Here we search among 13 films with (11-20) faces for one with an ionisation energy of 4.18 eV, within 0.05 eV. Each candidate is calculated in turn with optB88-vdW in CP2K. The geometries were not relaxed in this step, but earlier with PBE.

Earlier calculations provide the band gap of every candidate. We collect them in the following table.

```
candidate           crystal structure             film  band gap (eV)
NaYS2(11-20)                     R-3m            8.0 Å          2.466
Ga2PN(11-20)                      R3m            5.3 Å          0.618
Cd2TeSe(11-20)                   P3m1            4.5 Å          2.155
B2PN(11-20)                       R3m            5.8 Å          1.297
Ge2SnTeSe2(11-20)                P3m1            4.2 Å          1.028
TiSiC2(11-20)                  P6_3mc            8.0 Å          0.922
SiGe3(11-20)                     P3m1  4.0 Å, H-capped          2.645
Pb2SeS(11-20)                    R-3m            8.6 Å          1.269
HfAlN2F(11-20)                  P-6m2            8.3 Å          0.433
Cu3AuSO(11-20)                    R3m            6.6 Å          0.981
Al3Ga2SbAs4(11-20)                R3m            8.2 Å          1.048
AlGaIn2N4(11-20)                 P3m1            8.4 Å          0.732
Al3As2P(11-20)                   P3m1            4.0 Å          2.175
```

Among films with (11-20) faces, a larger band gap has mostly gone together with a higher ionisation energy in earlier results. This helps us decide which candidate to try. We start with Ge2SnTeSe2(11-20), which gives 5.11 eV. The value is too high. HfAlN2F(11-20) has a smaller band gap, namely 0.433 eV, so it comes next, giving 4.18 eV. So this is the crystal in question, and no further candidates need to be checked.